WMo2 (CdI2 type): dependence of the mean nearest-neighbour distance on thickness of a film with (0001) faces

The aim is to find the thickness of a film with (0001) faces at which the mean nearest-neighbour distance of WMo2 (CdI2 type) equals 2.60 Å to within 0.01 Å. Calculations were performed with r2SCAN in VASP 6.6.1. Calculations are available only at 5.4, 8.2, 10.9 and 13.6 Å.

The first run, at 5.4 Å, gives 2.53 Å. An end setting was used first and its value is too low. Only one side is left to search, and 10.9 Å comes next, with 2.60 Å. The deviation from the target of 2.60 Å is within the tolerance, and the search ends after two runs.